### The electron affinity across films with (110) faces and how to locate a target value

Here we search 12 films with (110) faces for an electron affinity of 2.52 eV within 0.10 eV. We run r2SCAN calculations in GPAW 26.7.0, one candidate after the other. The table below lists the band gap of each candidate, taken from earlier calculations.

```
candidate      crystal structure             film  band gap (eV)
ZnO(110)             zinc blende            9.7 Å            1.5
Na2PtH6(110)               Fm-3m            5.1 Å            4.6
CsNa2Bi(110)             Heusler            5.7 Å            0.4
KCl(110)               CsCl type           13.2 Å            5.1
SrMgSe2(110)              P4/mmm           14.8 Å            1.6
InSb(110)            zinc blende           11.7 Å            0.8
Si(110)                     Ia-3  9.3 Å, H-capped            0.8
InAgSe2(110)               I-42d           10.7 Å            1.3
BeS(110)             zinc blende           20.7 Å            3.4
Rb2SiF6(110)               Fm-3m            9.1 Å            7.6
GaAgSe2(110)               I-42d            8.4 Å            1.8
Ba2YNbO6(110)              Fm-3m           12.0 Å            2.9
```

Earlier results for films with (110) faces show that those with a larger band gap mostly have a smaller electron affinity. We use this to guide the choice.

The first candidate is Si(110), and its electron affinity comes out as 3.88 eV.

That is too high, so we turn to a crystal with a larger band gap: Ba2YNbO6(110), with 2.9 eV. It gives 2.47 eV.

This crystal is the one we were looking for, since its result lies within the tolerance of the target.